The target was a density of 16.590 g/cm³, with a tolerance of 0.400 g/cm³, and the candidates were 12 crystals of space group R-3m. Each run used EAM in LAMMPS and covered a single candidate. For every candidate, the mean atomic mass had been known beforehand. The table below gave it.

| candidate | mean atomic mass (u) |
|---|---|
| ReW3 | 184.4 |
| Fe5Co4Ni | 57.4 |
| WMo | 139.9 |
| Co5Pd2 | 72.5 |
| FeCo2Au4 | 137.4 |
| Co4Ag3Pd | 83.2 |
| TaCu | 122.2 |
| ReW4 | 184.3 |
| AgAu4 | 179.2 |
| AuPt4 | 195.5 |
| AlCo4Ni2Pt | 71.9 |
| FeNi4Au2 | 97.8 |

Earlier data on crystals of space group R-3m showed a higher mean atomic mass mostly paired with a higher density. The next candidate was chosen with this in mind.

We began with AlCo4Ni2Pt and obtained 10.122 g/cm³. The value lay below the target, so the search moved to a higher mean atomic mass. For WMo, with 139.9 u, the calculation gave 14.646 g/cm³. Drawing a straight line through the last two results, we estimated that the target lay at a mean atomic mass of about 169.1 u. The closest remaining candidate was AgAu4 (179.2 u), which gave 17.585 g/cm³. After three runs, the search was stopped. The results gathered and the guiding rule placed the mean atomic mass of the wanted crystal between 139.9 u and 179.2 u, but no remaining candidate had a value there. Of the crystals computed, AgAu4 came closest, with 17.585 g/cm³.